Tuning the band gap of NaNbO3 (R3c) by strain along [0001] under uniaxial stress

The band gap of NaNbO3 (R3c) is to reach 4.771 eV, within 0.006 eV, by a suitable choice of strain along [0001] under uniaxial stress. Calculations with HSE06@PBE in GPAW find it. Before these calculations, the crystal structures were relaxed with PBE. We may compute the crystal at -1.5, -0.75, 0, +0.75 and +1.5 % and at no other setting.

Start at 0 %: the result is 4.708 eV. This is too low, and one run cannot show which way to go, so a second run is made at -1.5 %. It gives 4.648 eV. By a straight line through the last two runs, the target lies at about +1.57 %. Running +1.5 %, the closest available, yields 4.769 eV. This lies within the tolerance, so the search ends after three runs.

All runs described above appear in the table below, in the sequence in which they were carried out.

| strain (%) | band gap (eV) |
|---|---|
| 0 | 4.708 |
| -1.5 | 4.648 |
| 1.5 | 4.769 |